For FeNi2Pt (Cmmm), the lattice parameter c is to reach 2.628 Å, within 0.001 Å. The share of Ni replaced by Pd needed for this is found with PBEsol calculations in the unnamed code. The calculations cover only the settings 0, 6.25, 12.5 and 25 %.

The first run, at 12.5 %, gives 2.633 Å. This is too high. One run does not show which way to go. So a second run is made at 25 %. It gives 2.639 Å. A linear estimate from the last two runs puts the target near 2.1 %. The closest available setting is 0 %, which gives 2.625 Å. A straight line through the last two runs reaches the target at about 5.4 %. The nearest setting available is 6.25 %. It gives 2.629 Å. At 6.25 %, the value is 2.629 Å. This meets the target.

Every run described so far appears in the table below, in the order in which it was done.

| share replaced (%) | c (Å) |
|---|---|
| 12.5 | 2.633 |
| 25 | 2.639 |
| 0 | 2.625 |
| 6.25 | 2.629 |